The task is to find the pressure at which Ce2YScO6 (P3m1) has a change in volume per atom of -3.909 %, within 0.200 %. The runs use PBEsol in VASP. The calculations can be done at 2, 4, 6 and 8 GPa and at no other setting.

First run: 2 GPa, giving -1.434 %.

A value that is too high at an end setting leaves one direction open. The search takes that direction. 4 GPa gives -2.765 %.

By a linear estimate the target lies near 5.7 GPa. The nearest setting available is 6 GPa. Result: -3.999 %.

This lies within the tolerance. The search ends.